Finding a target bulk modulus among crystals that contain gallium

There are 11 crystals that contain gallium to choose from, and the goal is a bulk modulus of 77.42 GPa within 3.00 GPa. Candidates are calculated in turn with SevenNet-0 in SevenNet.

Earlier calculations already provide the volume per atom of all candidates:

```
candidate,volume per atom (Å³)
GaFeCo2 (Heusler),11.718
Ti6GaBSb (P-6),16.086
CsGaCl3 (cubic perovskite),28.444
Hf4AlGaC2 (P-6m2),16.778
Al2GaBAs3N (Amm2),17.556
Al3GaSe6 (Cm),22.887
GaAgO2 (R-3m),12.551
Al2Ga3InAs4N2 (Cm),19.536
Sc2GaInSe6 (R3),24.570
GaIn2As2P (P3m1),26.578
Ga3In3As5P (P1),25.965
```

Among crystals that contain gallium, a larger volume per atom has mostly gone with a lower bulk modulus in earlier results, so the next candidate is chosen accordingly. First up is GaAgO2. Its bulk modulus comes out at 127.65 GPa. To bring the value down, the next candidate has a larger volume per atom: Al2Ga3InAs4N2 (19.536 Å³). The result is 58.92 GPa. Drawing a straight line through the last two results gives a volume per atom of roughly 17.656 Å³. The closest remaining match is Al2GaBAs3N at 17.556 Å³, with a result of 75.95 GPa. This is close enough to 77.42 GPa, and the search ends here after three runs.